The biaxial strain in the (001) plane giving FeNi6Pt (Fm-3m) a density of 10.685 g/cm³ (within 0.010 g/cm³) is sought. Each run uses PET-OMat-S in UPET 0.3.1. Runs are available only at -1.5, -0.75, 0, +0.75 and +1.5 %.

At 0 %: 10.777 g/cm³. Because stretching a crystal usually lowers its density, a value that is too high calls for a step toward +1.5 %. Run at +1.5 %: 10.646 g/cm³.

Estimate by straight line: +1.05 %. Next run at +0.75 %: 10.709 g/cm³. Between +0.75 % and +1.5 %, which are neighbours among the available settings, the result passes 10.685 g/cm³, but neither run is within tolerance. Best available: +0.75 %, 10.709 g/cm³. Estimated crossing by linear interpolation: about +1.04 %.